What pressure gives Ba2ZrSnO6 (Fm-3m) the wanted lattice parameter a

Question: at which pressure does the lattice parameter a of Ba2ZrSnO6 (Fm-3m) reach 8.250 Å, within 0.004 Å? I answer it with PBEsol calculations in the unnamed code. My calculations are restricted to 0, 1.5, 3 and 4.5 GPa, so the answer has to come from those runs.

At 0 GPa the first run gives 8.296 Å. Pressure usually shortens the lattice parameters. With the current value too high, that points me to 3 GPa, and the run there gives 8.247 Å.

The result matches the target of 8.250 Å closely enough, so I end the search. From interpolation between the runs, 8.250 Å itself would fall at about 2.82 GPa.